### Setting the lattice parameter a of Mg3Sn5O8 (P4mm) by variation of share of Mg replaced by Zn

This entry records a search for the share of Mg replaced by Zn at which Mg3Sn5O8 (P4mm) has a lattice parameter a of 5.445 Å, to within 0.001 Å. All runs use r2SCAN+rVV10 in the unnamed plane-wave code. Calculations could be carried out only at the following settings: 0, 33.3, 66.7 and 100 %.

The first run, at 100 %, gave 5.439 Å. Since the first run already sat at the end of the range and fell short of the target, the only settings left to test are on the opposite side. Setting 66.7 % was taken next and gave 5.445 Å. This result falls within the accepted tolerance around the target of 5.445 Å. No further setting was tested.